Screening films that contain tellurium for a wanted electron affinity

Search over 12 films that contain tellurium for an electron affinity of 3.972 eV within 0.030 eV. Method: PBE in SIESTA 5.4.2, one candidate per run. Each candidate's band gap, taken from earlier calculations, is listed below.

| candidate | crystal structure | film | band gap (eV) |
|---|---|---|---|
| MgZnTe2(11-20) | P3m1 | 4.5 Å | 3.095 |
| Sb2Te2Se(010) | Pm | 14.7 Å | 0.368 |
| ZnTe(10-10) | wurtzite | 11.3 Å | 1.680 |
| Hg2TeSe(11-20) | P3m1 | 9.1 Å | 1.077 |
| In2TeC(11-20) | R3m | 4.0 Å | 1.135 |
| MgTe(10-10) | P6_422 | 14.2 Å | 1.610 |
| Pb2TeS(110) | P4/mmm | 9.5 Å | 0.386 |
| Pt3Te4Se2(010) | Cm | 4.0 Å | 0.777 |
| PbTe(110) | rock salt | 4.6 Å | 1.247 |
| Bi2Sb2Te3Se3(010) | Cm | 8.4 Å | 0.985 |
| NaBiTe2(11-20) | R-3m | 6.8 Å | 0.347 |
| MgZnCd2Te4(010) | Cm | 11.5 Å | 1.730 |

Earlier results for films that contain tellurium show that those with a larger band gap mostly have a smaller electron affinity. This guides the choice.

For MgZnTe2(11-20), tried first, the electron affinity comes out at 2.635 eV. The result is too low. Pt3Te4Se2(010), with the smaller band gap of 0.777 eV, follows and gives 4.215 eV. The last two results, joined by a straight line, point to a band gap near 1.134 eV. In2TeC(11-20), at 1.135 eV, comes nearest and gives 3.776 eV. A linear estimate places the target near a band gap of 0.975 eV. Of the remaining candidates, Bi2Sb2Te3Se3(010) (0.985 eV) is closest and yields 3.972 eV. The result meets 3.972 eV within the tolerance, and this crystal is the one looked for.